Finding a crystal with a set surface energy among films that contain sulfur

Which of 9 films that contain sulfur reaches a surface energy of 0.60 J/m²? A deviation of up to 0.01 J/m² is accepted. The candidates are calculated one after the other, using PET-OMAD-S in UPET.

The following table gives the mean nearest-neighbour distance of the candidates. These values come from earlier calculations.

| candidate | crystal structure | film | mean nearest-neighbour distance (Å) |
|---|---|---|---|
| Mg2Hg2SeS3(11-20) | R3m | 8.4 Å | 2.440 |
| GaInTeS(100) | Pmn2_1 | 6.1 Å | 2.532 |
| Nb2S5(010) | Pmmn | 7.5 Å | 2.280 |
| Cd4HgS5(100) | I-4m2 | 8.4 Å | 2.470 |
| Cd2HgSeS2(11-20) | P3m1 | 6.4 Å | 2.496 |
| Zn2SeS(11-20) | P3m1 | 5.9 Å | 2.301 |
| Sn2TeS(11-20) | R-3m | 8.5 Å | 2.727 |
| KAuS(100) | Cmcm | 6.3 Å | 2.579 |
| NbPS(001) | Immm | 18.0 Å | 2.443 |

Among films that contain sulfur, a larger mean nearest-neighbour distance mostly goes with a lower surface energy. Earlier results show this. The search uses it as a guide.

The first calculation is for Cd4HgS5(100). The result is 0.37 J/m². The last result is too low. A crystal with a smaller mean nearest-neighbour distance is next. This is Mg2Hg2SeS3(11-20), with a mean nearest-neighbour distance of 2.440 Å. It gives 0.36 J/m². The result for Mg2Hg2SeS3(11-20) moved away from the target. This goes against the rule of thumb. The mean nearest-neighbour distance is not all that counts. Since the value is too low, Zn2SeS(11-20) follows. Its mean nearest-neighbour distance of 2.301 Å is smaller. The calculation gives 0.41 J/m². Since the value is too low, Nb2S5(010) follows. Its mean nearest-neighbour distance of 2.280 Å is smaller. The calculation gives 0.60 J/m². This crystal is the one sought. The search ends after four runs.